How the biaxial strain in the plane normal to [111] is chosen to give TiC (rock salt) a wanted shortest interatomic distance

In this example, the biaxial strain in the plane normal to [111] is sought at which the shortest interatomic distance of TiC (rock salt) reaches 2.107 Å, within 0.002 Å. The question is answered by calculations with LDA in the unnamed plane-wave code. Runs are restricted to a fixed set of settings, namely -2.5, -1.67, -1.25, -0.83, -0.42, 0, +0.42, +1.25, +1.67 and +2.5 %.

A value of 2.143 Å is found in the first run, which is made at +1.25 %. The result obtained so far is too high. This can be corrected by using the fact that stretching a crystal usually moves its atoms apart. On that basis -0.83 % is chosen, giving 2.122 Å. A linear estimate from the last two runs puts the target at about -2.32 %. Since the nearest setting that can be used is -2.5 %, the next run is made there. It gives 2.107 Å. The difference from the target, 2.107 Å, is now within the tolerance, so the search can be ended.